For Ga2SeS (P-6m2), the aim is a lattice parameter c of 15.55 Å, within 0.04 Å, and the pressure needed for it is sought through calculations with SevenNet-0+D3(BJ) in SevenNet. Runs could be performed at 0, 1, 2 and 3 GPa and at no other settings.

A first calculation at 0 GPa gives 15.84 Å. Here the value was too high, and pressure usually shortens the lattice parameters. The next setting chosen on that basis was 2 GPa, giving 15.31 Å. Drawing a straight line through the last two results puts the target near 1.1 GPa, so the next run is at 1 GPa, the closest setting available. It gives 15.53 Å. That result is within the tolerance, and no further runs were needed.